The target is a volume per atom of 15.57 Å³, with a tolerance of 0.50 Å³. We compute candidates from 13 crystals of space group Pmm2 one after the other, using PET-OMAD-S in UPET 0.3.1. The following table gives the known mean atomic mass of each candidate:

```
candidate    mean atomic mass (u)
TiNbSiGe                     60.4
Ga4SbAs2P                    72.7
ZrHfSiGe                     92.6
B4AsN3                       20.0
ZrTi3Si2Ge2                  54.5
TaWC2                        97.2
YScAl2N4                     30.5
CuHg3S4                      99.2
Ga4As3P                      66.8
Al7GaAs4P4                   42.6
Cd3BiP                      115.4
Na2Mg2CS                     23.1
In3Ag3Sn2                   113.2
```

Among crystals of space group Pmm2, a higher mean atomic mass mostly goes with a larger volume per atom, according to earlier results. We use this to pick the next candidate.

We start with CuHg3S4. The calculation gives 22.72 Å³.

Since the result is too high, we go to a lower mean atomic mass: ZrTi3Si2Ge2, at 54.5 u, gives 15.80 Å³.

The value meets the target of 15.57 Å³ within the tolerance, so this crystal is the one we want.